Finding the share of K replaced by W that gives K (bcc) a chosen density

The question here is which share of K replaced by W brings the density of K (bcc) to 18.80 g/cm³, with a tolerance of 0.90 g/cm³. The runs were done with r2SCAN in GPAW. The set of possible settings is limited to 0, 25, 50, 75 and 100 %.

We start at 75 % and obtain 13.77 g/cm³.

Too low so far, and with one point the direction is unknown. The run at 50 % gives 7.49 g/cm³.

A straight line through the two latest results hits the target at about 95 %. The closest setting is 100 %, with a result of 19.11 g/cm³.

This meets the target of 18.80 g/cm³ within the tolerance, so no further runs are needed. In total the search took three runs.